The question was at which biaxial strain in the (0001) plane the band gap of ZnSiN2 (R3m) comes to 0.84 eV, within 0.01 eV. I answered it by calculations with optB88-vdW in CP2K. The calculations can only be carried out at -3, -2, -1 and 0 %, so the answer is limited to these settings.

The calculation at 0 %, the first of the series, gave 0.76 eV. -2 % was tried next, because the first run, made at the end of the range of settings, gave a value that was too low and left candidates on one side only. It gave 0.91 eV.

A linear estimate based on the last two runs gives about -1.1 %, so I took the nearest available setting, -1 %. It gave 0.84 eV. With this result the target is met within the tolerance, after three runs.

I have collected all of these runs in the following table, in chronological order.

```
strain (%),band gap (eV)
0,0.76
-2,0.91
-1,0.84
```